For Ga2O3 (R-3c), the pressure was varied to bring the minimum direct gap to 3.197 eV, within 0.010 eV. Each run was a PBE calculation in GPAW 26.7.0. All crystals had first been relaxed with PBEsol, and these structures were then used for the calculations. Calculations could be done only for the settings 0, 1.5, 3 and 6 GPa, and no values between or beyond these were available.

I started at 0 GPa, which gave 3.039 eV. The value from the first run was too low, and that run had been made at one end of the range of settings. This left only settings on one side, and of these 3 GPa was run next, giving 3.191 eV. Since this lay within the tolerance, no further runs were needed, and two runs had been made in total.